At what shear strain between [1-100] and [0001] does the mean nearest-neighbour distance of Cu5Sn (R32) reach 2.5915 Å, within 0.0009 Å? Calculations with PET-MAD-S 1.6 in UPET were used to find out. Bear in mind that we can only look at 0, +0.75, +1.5 and +2.25 %, since those are the settings for which runs can be done here.

At 0 %, the starting point, the result is 2.6018 Å.

The first run sat at one end of the available settings and its value came out too high. That leaves only the settings on one side, so the next run uses +1.5 %, which gives 2.5943 Å.

A straight-line estimate through the last two runs lands at about +2.06 %. Since +2.25 % is the nearest available setting, that was run next, giving 2.5900 Å.

Neither +1.5 % nor +2.25 % gives a result within the tolerance, although these two neighbours enclose the target of 2.5915 Å. A straight line between their results reaches the target near +1.99 %. The best available setting is +2.25 %, which gives 2.5900 Å.